The question is at which share of Al replaced by Ga the lattice parameter a of AlAs (rock salt) reaches 5.3665 Å, within 0.0040 Å. Calculations with PET-OMat-S in UPET 0.3.1 are used to answer it. No settings other than 0, 25, 50, 75 and 100 % could be computed in this series.

The series began at 100 %, with a result of 5.3868 Å.

Because the first run was made at the extreme setting and its result was too high, the search can proceed in one direction only. The run at 50 % followed and gave 5.3443 Å.

A linear estimate from the last two results places the target near 76 %. The run at 75 %, the closest setting available, gave 5.3648 Å.

The target is reached at 75 %, with 5.3648 Å, after three runs.